# Target lattice parameter c of Al2Ga2Sb3P (Amm2): scan over pressure

We searched for the pressure that brought the lattice parameter c of Al2Ga2Sb3P (Amm2) to 11.836 Å, within 0.005 Å, using PBEsol calculations in VASP 6.6.1. Runs were limited to 0, 0.5, 1 and 1.5 GPa, and the answer was sought among these settings only.

At 0.5 GPa, the first calculation gave 11.902 Å. So far the value had been too high. It is established that pressure usually shortens the lattice parameters, so 1 GPa was chosen for the next run, and it gave 11.870 Å. The last two runs, joined by a straight line, pointed to about 1.53 GPa. The next run was therefore made at 1.5 GPa, the nearest available setting, and gave 11.839 Å. The value fell within the tolerance around the target of 11.836 Å, which ended the search.